# Matching a given ionisation energy among films that contain selenium

Calculations with LDA in VASP are used to identify, among 10 films that contain selenium, a crystal with an ionisation energy of 5.997 eV, within 0.040 eV. Candidates are taken one at a time.

Earlier calculations give the following values of band gap for the candidates.

```
candidate,crystal structure,film,band gap (eV)
Mg4Se3S(11-20),R3m,6.2 Å,2.62
Cd2TeSe(11-20),P3m1,6.6 Å,1.66
ZnCdSe2(11-20),P3m1,8.1 Å,1.74
Pt2TeSeS2(010),Cm,3.8 Å,0.44
Pb5SeS4(110),I4/mmm,5.9 Å,1.21
InTlSe2(101),I4/mcm,7.6 Å,1.13
Bi2Se3(100),Pnma,11.6 Å,0.89
Sb4Te3Se3(010),Cm,4.1 Å,1.19
MgSnSeS(11-20),R3m,5.9 Å,1.58
Pb3TeSeS(11-20),P3m1,4.3 Å,1.41
```

The choice was guided by a trend found in earlier results for films that contain selenium: where the band gap is larger, the ionisation energy is mostly higher as well.

1. For the first candidate, Pt2TeSeS2(010), the ionisation energy comes out as 5.020 eV.
2. The value falls short of the target. The next candidate therefore has a larger band gap: MgSnSeS(11-20), at 1.58 eV, which gives 5.100 eV.
3. Since the result is too low, Mg4Se3S(11-20) is chosen next for its larger band gap of 2.62 eV. Its calculated value is 6.142 eV.
4. The value exceeds the target. The next candidate therefore has a smaller band gap: ZnCdSe2(11-20), at 1.74 eV, which gives 5.987 eV.

As the result lies within the tolerance, the search ended with this crystal.